# Tuning the minimum optical phonon frequency of Ca2ZnCl2O2 (I4/mmm) by pressure

To pin down the pressure at which Ca2ZnCl2O2 (I4/mmm) had a minimum optical phonon frequency of 120.75 cm⁻¹, within 2.00 cm⁻¹, a series of PET-OMAD-S runs was made in UPET 0.3.1. Only a fixed set of settings was available for the simulations: 0, 5, 10 and 15 GPa.

The initial run was made at 15 GPa and gave 129.88 cm⁻¹. The first run had used the setting at one end of the range, and its value came out too high. That left only settings on one side, so the next run used 5 GPa, which gave 110.79 cm⁻¹. A straight line through the last two runs reached the target at about 10.2 GPa. The nearest available setting was 10 GPa, which gave 121.04 cm⁻¹. That was close enough to 120.75 cm⁻¹, and the search ended after three runs.